Using PBE in VASP, I search for the biaxial strain in the (0001) plane at which the net spin moment per atom of TiCoGe (P-62m) equals 0.108 μB, within 0.005 μB. For this question, I am limited to -1.5, -0.75, 0, +0.75 and +1.5 %.

I begin at +1.5 %, which gives 0.130 μB.

My first run used a setting at the end of the range, and its value came out too high. Only settings on one side remain, so I try +0.75 % next, which gives 0.108 μB. This is within the tolerance, so the search ends here.